The task here is to find, among 13 crystals that contain rhenium, a crystal whose density is 12.512 g/cm³ within 0.500 g/cm³. Each candidate is calculated in turn with PBE in VASP.

As a guide, the following table lists the known mean atomic mass of each candidate.

```
candidate	structure	mean atomic mass (u)
Ba2InReO6	Fm-3m	67.17
SrCaRe2Bi4	P4mm	167.00
Ru2ReSi	Heusler	104.11
ReW2MoO12	P4mm	52.61
CrReW2O12	I4/mmm	49.87
Re2W	I4/mmm	185.42
NiReP	Pnma	91.96
ReMoO5	Cc	51.74
GaNiPtRe	F-43m	127.43
Li2IrReO6	R-3	48.83
AuReO4	I4_1/a	74.53
ReWMoS9	P3m1	62.88
PdIrRe6	P-6m2	176.99
```

We know from earlier results that, within crystals that contain rhenium, a higher mean atomic mass usually comes with a higher density, and we let this guide the choice.

We begin with AuReO4, whose density comes out at 8.041 g/cm³. To raise the value, the next candidate is GaNiPtRe, with a higher mean atomic mass, namely 127.43 u. Its result is 14.767 g/cm³. Drawing a straight line through the last two results, we expect the target near a mean atomic mass of 109.69 u. The closest remaining candidate is Ru2ReSi (104.11 u), which yields 12.434 g/cm³. With this value inside the tolerance, the search is complete after three runs, and this crystal is the one sought.